We search 10 crystals that contain oxygen for one with an effective electron mass of 0.294 mₑ, give or take 0.030 mₑ, running revPBE+D3 in SIESTA for one candidate at a time.

The table lists the minimum direct gap of every candidate, taken from earlier calculations.

| candidate | structure | minimum direct gap (eV) |
|---|---|---|
| Li2CO3 | P6_3/m | 5.4 |
| In4GeO8 | C2/m | 1.0 |
| Al4GeO8 | C2/m | 3.7 |
| LiO | P6_3/mmc | 2.1 |
| GeSnO4 | I4_1md | 0.4 |
| Na2CO3 | C2/m | 4.2 |
| Mg6ZnCdO8 | Cmmm | 2.0 |
| AlInO3 | Cm | 1.9 |
| Sr2CaO3 | P-3m1 | 3.6 |
| NaInO2 | R-3m | 2.0 |

Within crystals that contain oxygen, earlier results show that a larger minimum direct gap mostly means a larger effective electron mass. The search relies on this rule for these crystals only.

We start with Li2CO3 and get 1.465 mₑ.

That is too high, so we move to a crystal with a smaller minimum direct gap: In4GeO8, at 1.0 eV. It gives 0.196 mₑ.

The linear estimate from the last two results points to a minimum direct gap near 1.3 eV. The closest remaining candidate is AlInO3, at 1.9 eV. Result: 0.255 mₑ.

A straight line through the last two results puts the target at a minimum direct gap of about 2.5 eV. Of the candidates left, LiO comes nearest (2.1 eV) and gives 0.937 mₑ.

Too high. We pick Mg6ZnCdO8 with a smaller minimum direct gap of 2.0 eV and obtain 0.299 mₑ.

This is the crystal we want, and the search ends.